Finding the biaxial strain in the (001) plane that gives SiGe2Sn3 (Imm2) a chosen mean nearest-neighbour distance

The question is which biaxial strain in the (001) plane gives SiGe2Sn3 (Imm2) a mean nearest-neighbour distance of 2.577 Å, with a tolerance of 0.002 Å. Runs with PBEsol in GPAW settle it. We can run the calculation only at -2, -1, 0, +1 and +2 %.

We start the search at 0 %, which gives 2.586 Å. The value so far is too high. Since stretching a crystal usually moves its atoms apart, the next run moves to -2 %, which gives 2.567 Å. A straight line through the two latest runs meets the target near -0.9 %. The closest setting on offer is -1 %. It returns 2.577 Å. With this value inside the tolerance, the search stops. It takes three runs in all.